Strain along [001] under uniaxial stress and the volume per atom of GaAlAs2 (P-4m2)

At which strain along [001] under uniaxial stress does the volume per atom of GaAlAs2 (P-4m2) come to 22.95 Å³, within a tolerance of 0.01 Å³? This is established through calculations with GFN1-xTB using tblite 0.8.0. Calculations can be performed only at the following settings: -1, 0, +1 and +2 %.

The search begins at 0 %, where the result is 22.81 Å³.
The result so far is too low. The relation that stretching a crystal usually gives it more volume determines the side on which the search continues, and the calculation at +2 % yields 22.95 Å³.
This value lies within the tolerance, and the search concludes.